This section follows a search for the strain along [100] under uniaxial stress that brings the transverse strain of Al3InAs2P2 (Pmm2) to -0.25 %, with a tolerance of 0.05 %, based on GFN1-xTB runs in tblite 0.8.0. Runs are available at -1.6, -0.8, +0.8 and +1.6 % and at no other settings, which means the setting in question can only be one of these.

Starting at -1.6 %, the calculation gives 0.52 %. It is known that a crystal that is stretched in one direction usually shrinks across it. With the current value too high, this pointed the search toward +0.8 %, and the run there gave -0.27 %. This satisfies the tolerance, and the search is complete. Interpolated between the runs, the setting for exactly -0.25 % comes to about +0.739 %.